## ScAl2InN4 (I-4): locating the biaxial strain in the (001) plane that yields a chosen volume per atom

This entry records a search for the biaxial strain in the (001) plane at which ScAl2InN4 (I-4) has a volume per atom of 12.26 Å³, to within 0.01 Å³. All runs use LDA in CP2K. Only the settings -1, 0, +1 and +2 % were available for the calculations.

The initial run at 0 % returned 12.15 Å³. The present result is too low, and because stretching a crystal usually gives it more volume, the appropriate side of the range is clear. The next run, at +1 %, returned 12.21 Å³. A straight line through the last two runs reaches the target at about +1.8 %. The nearest available setting, +2 %, gave 12.26 Å³. The result agrees with the target of 12.26 Å³ within the tolerance, so no further runs are needed. The search took three runs.